This section follows a search for the share of Sr replaced by Ba at which the band gap of SrSnO3 (Imma) equals 3.35 eV within 0.05 eV, using HSEsol in VASP. Before these calculations, the structures were relaxed with a different method, PBEsol. The calculations can only be run at the following settings: 0, 25, 75 and 100 %.

The search begins at 100 %, where the value is 2.29 eV. Since the first run, made at the end of the range, gave a value that was too low, every setting that could raise it lies on the same side. We take 75 % next and find 2.63 eV. The linear estimate from the last two runs is about 22 %. The nearest available setting is 25 %, and there the value is 3.07 eV. The direction is right, but the target has not been reached. The next run, at 0 %, yields 3.33 eV. This result is close enough to the target of 3.35 eV, and the search stops after four runs.